# Band gap of MgGa2SiO6 (P-6m2) as a function of pressure

The pressure at which MgGa2SiO6 (P-6m2) has a band gap of 1.671 eV (tolerance 0.010 eV) is determined from a series of HSE03 calculations with VASP. The crystal structures were relaxed beforehand with PBE. Calculations are available only at 0, 1.5, 3 and 4.5 GPa.

An initial calculation at 3 GPa gives 1.768 eV. The result lies above the target. To find out which way the value moves, a run at 0 GPa is made, giving 1.574 eV.

By a linear estimate from the two latest runs, the target lies at about 1.5 GPa. The run is made at 1.5 GPa, the nearest possible setting, and gives 1.677 eV. This is within the tolerance of the target, and the search ends.

Complete list of runs, in order of execution:

```
pressure (GPa)  band gap (eV)
3                       1.768
0                       1.574
1.5                     1.677
```